**Searching crystals of four elements for a wanted formation energy**

The goal here is to find, among 10 crystals of four elements, one with a formation energy of -0.612 eV/atom, within 0.080 eV/atom. Candidates were calculated one after another with PBEsol in VASP 6.6.1. Earlier calculations give the following values of mean nearest-neighbour distance for the candidates.

| candidate | structure | mean nearest-neighbour distance (Å) |
|---|---|---|
| AlGaInAs3 | I4mm | 2.534 |
| Al3BAs2P2 | P3m1 | 2.251 |
| Y2GaInS6 | P-6m2 | 2.510 |
| Ba2LaSbO6 | C2/m | 2.189 |
| CsYSn2O6 | I-42m | 2.191 |
| Tl2SnPbI6 | P4/mmm | 3.300 |
| RbYSO | Pmm2 | 2.432 |
| Sc3AlGa4P8 | Fmm2 | 2.402 |
| Sn2Sb2Te4Se | Cm | 2.915 |
| Ge2BiSbSe5 | Cm | 2.672 |

Earlier results for crystals of four elements show that those with a larger mean nearest-neighbour distance mostly have a higher formation energy. This guides the choice of the next candidate.

1. Starting with AlGaInAs3, the calculated formation energy is -0.095 eV/atom.
2. Above the target, so the search turns to a smaller mean nearest-neighbour distance. For Sc3AlGa4P8, with a mean nearest-neighbour distance of 2.402 Å, the result is -0.560 eV/atom.

The calculation for Sc3AlGa4P8 gives -0.560 eV/atom, which meets the target of -0.612 eV/atom. In total the search used two runs.